Target for Nb3W (P4/mmm): a volume per atom of 16.86 Å³, within 0.01 Å³. I vary the biaxial strain in the (100) plane and calculate each setting with PBEsol in the unnamed plane-wave code. I can only run the calculations at -0.8, 0, +0.8 and +1.6 %.

I start at 0 %, which gives 16.94 Å³. The last result is too high, and stretching a crystal usually gives it more volume. I therefore chose −0.8 % as the next setting. Result: 16.86 Å³. That is inside the tolerance, and I need no further runs.